Which of 10 crystals with the rutile structure has a density of 9.2 g/cm³, within 0.3 g/cm³? The density is calculated with r2SCAN+rVV10 in the unnamed code, one candidate at a time. For every candidate, the mean atomic mass is known in advance. The values are as follows.

| candidate | mean atomic mass (u) |
|---|---|
| Se2C | 56.65 |
| MgC2 | 16.11 |
| IrO2 | 74.74 |
| BeC2 | 11.01 |
| CS2 | 25.38 |
| Te2C | 89.07 |
| PbO2 | 79.73 |
| HfO2 | 70.16 |
| CO2 | 14.67 |
| CoF2 | 32.31 |

The search is guided by earlier results for crystals with the rutile structure, in which those with a higher mean atomic mass mostly also have a higher density.

Starting with CO2, the calculation gives 1.8 g/cm³.

The result is too low. Turning to a higher mean atomic mass, the next candidate is IrO2 (74.74 u), which gives 11.8 g/cm³.

A straight line through the last two results puts the target at a mean atomic mass of about 59.12 u. Of the candidates left, Se2C comes nearest (56.65 u), and it gives 3.1 g/cm³.

According to a straight line through the last two results, a mean atomic mass of about 69.33 u should meet the target. The closest of the remaining crystals is HfO2, with 70.16 u, which gives 9.3 g/cm³.

The search ends here, as this crystal is the one that was looked for.